A search among films with (001) faces for a given electron affinity

Among 15 films with (001) faces, a crystal is sought whose electron affinity is 3.585 eV, to within 0.100 eV. For this purpose the electron affinity is calculated candidate by candidate with PBE using CP2K. The structures used here had previously been relaxed with PBEsol. For each candidate, the band gap has already been calculated. The values are given below.

<table>
<tr><th>candidate</th><th>crystal structure</th><th>film</th><th>band gap (eV)</th></tr>
<tr><td>RbCl(001)</td><td>rock salt</td><td>13.1 Å</td><td>4.8</td></tr>
<tr><td>MgSnS2(001)</td><td>–</td><td>10 Å, Sn at the surface</td><td>0.7</td></tr>
<tr><td>ZnO(001)</td><td>rock salt</td><td>17.1 Å</td><td>0.8</td></tr>
<tr><td>Ba2SnO4(001)</td><td>–</td><td>13 Å, Ba at the surface</td><td>2.4</td></tr>
<tr><td>OsSe2(001)</td><td>Pa-3</td><td>8.9 Å</td><td>0.3</td></tr>
<tr><td>BaSrSnO4(001)</td><td>–</td><td>13 Å, Sr at the surface</td><td>2.5</td></tr>
<tr><td>CaF2(001)</td><td>Pnma</td><td>3.5 Å</td><td>7.5</td></tr>
<tr><td>TaAlO4(001)</td><td>C2/m</td><td>6.2 Å</td><td>4.4</td></tr>
<tr><td>PdPtSe4(001)</td><td>P2_1/c</td><td>11.8 Å</td><td>0.2</td></tr>
<tr><td>MgTi2O5(001)</td><td>Cmcm</td><td>10.0 Å</td><td>2.2</td></tr>
<tr><td>SrHfO3(001)</td><td>Pnma</td><td>5.7 Å</td><td>3.2</td></tr>
<tr><td>ZrSiO4(001)</td><td>I4_1/a</td><td>13.1 Å</td><td>4.1</td></tr>
<tr><td>NbAlO4(001)</td><td>C2/m</td><td>6.2 Å</td><td>3.7</td></tr>
<tr><td>ScInO3(001)</td><td>C2/m</td><td>6.6 Å</td><td>2.7</td></tr>
<tr><td>Sc2TaNbO8(001)</td><td>Immm</td><td>10.3 Å</td><td>2.1</td></tr>
</table>

For films with (001) faces, a larger band gap has mostly been found to go with a smaller electron affinity in earlier results, and the choice of the next candidate is guided accordingly.

For the first candidate, NbAlO4(001), the calculation gives 3.162 eV.

To raise the result, a crystal with a smaller band gap is required, and SrHfO3(001), with 3.2 eV, is selected. It gives 1.971 eV.

The result obtained for SrHfO3(001) does not follow the expected trend and moves away from the target. Hence the band gap is not all that counts, and additional candidates are calculated. Since the value falls short of the target, a candidate with a smaller band gap is chosen, namely MgSnS2(001) (0.7 eV). The calculation yields 3.595 eV.

The target of 3.585 eV is met within the tolerance, and the search among the crystals ends here.